This search goes through 14 crystals of space group P4/mmm to find one with a volume per atom of 23.5 Å³ within 0.6 Å³. The calculations use PBE in the unnamed code, one crystal at a time. To guide the choice, the table below gives the known mean atomic mass of every candidate.

\begin{tabular}{lr}
\hline
candidate & mean atomic mass (u) \\
\hline
NaW3 & 143.6 \\
CdTe & 120.0 \\
YTaI6 & 128.9 \\
Hf2WS2 & 121.0 \\
TiMoSe4 & 76.6 \\
ZnCdF4 & 42.3 \\
NaPdC & 47.1 \\
BaZr2O5 & 50.0 \\
MgW & 104.1 \\
Bi4C & 169.6 \\
MgTlSe & 102.6 \\
BeH2 & 3.7 \\
Hf2Si3 & 88.2 \\
HgSi4 & 62.6 \\
\hline
\end{tabular}

In earlier results for crystals of space group P4/mmm, crystals with a higher mean atomic mass were mostly found to have a larger volume per atom. This is taken into account when selecting the next candidate.

The search begins with MgTlSe. Its calculated volume per atom is 29.4 Å³. To bring the value down, we go to a lower mean atomic mass. The candidate TiMoSe4, at 76.6 u, gives 23.7 Å³. This crystal therefore meets the requirement, which completes the search.